To find the biaxial strain in the (0001) plane that brings the volume per atom of Zn3TeSeS (P3m1) to 23.958 Å³ (tolerance 0.050 Å³), we ran a series of PBE calculations in GPAW. Only the settings -1.5, -0.75, 0, +0.75 and +1.5 % are accessible in the present set of runs.

At 0 %, the initial calculation yields 24.189 Å³. At this stage the result was too high. It is known that stretching a crystal usually gives it more volume, so -1.5 % was chosen next, giving 23.679 Å³.

Linear estimation from the last two results places the target near -0.68 %, so we ran -0.75 %, which yields 23.933 Å³. This lies within the tolerance, and the search for 23.958 Å³ ended after three runs.

A full record of the runs, kept in the order of execution, is given in the table below.

```json
[
  {"strain (%)": 0, "volume per atom (Å³)": 24.189},
  {"strain (%)": -1.5, "volume per atom (Å³)": 23.679},
  {"strain (%)": -0.75, "volume per atom (Å³)": 23.933}
]
```